# Searching crystals of space group P3m1 that contain selenium for a target maximum zone-centre phonon frequency without LO shift

Target: a maximum zone-centre phonon frequency without LO shift of 174 cm⁻¹, within 4 cm⁻¹. The candidates are 11 crystals of space group P3m1 that contain selenium. Their maximum zone-centre phonon frequency without LO shift is calculated one by one with rVV10 in the unnamed plane-wave code. Earlier calculations supply the mean nearest-neighbour distance. The table gives it for every candidate.

```
candidate    mean nearest-neighbour distance (Å)
W4Te7Se                                   2.7383
Ti2TeSe2S                                 2.5908
TiSeS                                     2.4854
Bi5AsTe3Se3                               3.0376
TiSnSeS3                                  2.5532
ZrTiSe2S2                                 2.5638
ZrSnSe2S2                                 2.6586
TiSnSe2S2                                 2.5868
GeSnSeS3                                  2.5806
CrMo3Se4S4                                2.4657
HfSnSe2S2                                 2.6485
```

The candidates are crystals of space group P3m1 that contain selenium. For such crystals of space group P3m1 that contain selenium, earlier results link a larger mean nearest-neighbour distance with a lower maximum zone-centre phonon frequency without LO shift in most cases. The choice relies on this link.

1. The search starts with Ti2TeSe2S. The result is 321 cm⁻¹.
2. The result is above the target. So a crystal with a larger mean nearest-neighbour distance comes next: Bi5AsTe3Se3, at 3.0376 Å. It yields 171 cm⁻¹.

This is the crystal sought. The search is complete.